Let's find which of 10 crystals of space group P6_322 reaches a mean nearest-neighbour distance of 2.3022 Å, within 0.0300 Å. The mean nearest-neighbour distance of each candidate comes from SevenNet-0 in SevenNet 0.13.0, one at a time.

For each candidate the mean atomic mass is already available, as listed below.

```
candidate  mean atomic mass (u)
Nb3CoS6                      53
SiO2                         20
Co3N                         48
SnO2                         50
Zr3O                         72
Sc3O                         38
Mg3N                         22
CO2                          15
GeO2                         35
Zr3N                         72
```

Earlier results for crystals of space group P6_322 show that those with a higher mean atomic mass mostly have a larger mean nearest-neighbour distance. That gives us a way to choose the next candidate.

1. First we calculate Co3N. The result is 1.8771 Å.
2. Too low. We go to a higher mean atomic mass and take Zr3N, whose mean atomic mass is 72 u. That gives 2.2781 Å.

So this crystal is the match, and the search ends after two runs.